Finding the biaxial strain in the (001) plane that gives ZrN (rock salt) a chosen Drude plasma energy

The aim here is to find the biaxial strain in the (001) plane at which ZrN (rock salt) has a Drude plasma energy of 8.818 eV, within 0.020 eV. The Drude plasma energy was calculated with PBE in VASP. The setting can take only the values -3, -2, -1 and 0 %, and no other values were available for the calculations.

The first run, at 0 %, gives 8.711 eV. Because the first run was made at an extreme setting and its value came out too low, the search can move in one direction only. With -2 %, the result is 8.947 eV. The linear estimate based on the last two runs is about -0.9 %. At -1 %, the nearest setting available, the result is 8.810 eV. This value is close enough to the target of 8.818 eV, and no further runs are needed.

Each run mentioned in the text appears in the table below, arranged in the order of calculation.

```
strain (%)  Drude plasma energy (eV)
0                              8.711
-2                             8.947
-1                             8.810
```